To find the biaxial strain in the (001) plane at which TaNi3Si3Ge (Pm) has a density of 7.72 g/cm³ (within 0.01 g/cm³), I ran a series of PET-OMat-S calculations with UPET. Runs are only possible at -0.75, 0, +0.75 and +1.5 %, so the answer has to come from one of those settings.

The search begins at 0 %, which gives 7.85 g/cm³. At this point the result is too high. We know that stretching a crystal usually lowers its density, so the search moves to +0.75 %, and that run gives 7.78 g/cm³. A linear estimate from the last two results points to roughly +1.39 %. Running at +1.5 %, the nearest setting to that, gives 7.73 g/cm³. That meets the target within the tolerance, so we can stop here.